### Finding the strain along [010] under uniaxial stress at which Si7C (Amm2) reaches a target uniaxial stress

The task is to bring the uniaxial stress of Si7C (Amm2) to 1.64 GPa, within 0.20 GPa, by changing the strain along [010] under uniaxial stress. Each run is a PBEsol calculation in GPAW. The available settings are -1, -0.5, +0.5 and +1 %. Runs at any other setting are not possible.

The first setting is −1 %. It gives −1.78 GPa. With the value too low, and knowing that more stretching needs more tensile stress, we choose −0.5 %. This run gives −0.89 GPa. A straight line through the last two runs reaches the target at about +0.92 %. The nearest available setting is +1 %. It gives 1.72 GPa. It is within the tolerance. So three runs were enough to reach the target.